Target: a mean nearest-neighbour distance of 2.4691 Å for AlIn3P4 (P-43m), to within 0.0020 Å. Variable: biaxial strain in the (001) plane. Calculations: r2SCAN, GPAW. Calculations are available only at -2.4, -1.2, 0, +1.2 and +2.4 %.

The first run, at -1.2 %, gives 2.4420 Å. It is known that stretching a crystal usually moves its atoms apart. As the value so far is too low, the search continued with 0 %. The result was 2.4513 Å. A straight line through the last two runs reaches the target at about +2.3 %. The nearest available setting is +2.4 %, which gives 2.4700 Å. This meets the target within the tolerance. No further runs were made.

Complete list of runs, in order of execution:

| strain (%) | mean nearest-neighbour distance (Å) |
|---|---|
| -1.2 | 2.4420 |
| 0 | 2.4513 |
| 2.4 | 2.4700 |